The task is to find which of 12 crystals that contain lutetium has an elastic constant C12 of 26.2 GPa, within 5.0 GPa. The elastic constant C12 is calculated for one candidate at a time with MACE-MPA-0 in MACE.

We start from the mean nearest-neighbour distance of the candidates, taken from earlier calculations and collected in the table below.

```
candidate,structure,mean nearest-neighbour distance (Å)
LuMg2,P6_3/mmc,3.24
NaLu2CuO4,I-4m2,2.23
LuMg2,cubic Laves,3.16
Lu2GaInO6,P-6m2,2.07
LuScTa2O8,I-4,1.96
LuAl3O6,R3,1.91
Lu2YAlO6,R32,1.99
LuMgNO,P4/mmm,2.22
La2Lu2Y2O9,P3m1,2.30
LuMgZn2,Heusler,2.93
LuAl3,Cu3Au type,2.97
LuBi2ClO4,P4/mmm,2.40
```

To choose the next candidate, the workflow relies on earlier results for crystals that contain lutetium: in these, a larger mean nearest-neighbour distance mostly comes with a lower elastic constant C12. For the first candidate, LuBi2ClO4, the calculation gives 85.8 GPa. The target lies below this result, so the search continues with LuMgZn2, which has a larger mean nearest-neighbour distance of 2.93 Å. It yields 45.1 GPa. Fitting a straight line to the last two results places the target at a mean nearest-neighbour distance of about 3.18 Å. LuMg2 (cubic Laves), at 3.16 Å, is the closest of those left, and its result is 27.6 GPa. Since this matches 26.2 GPa within the tolerance, the search ends with this crystal.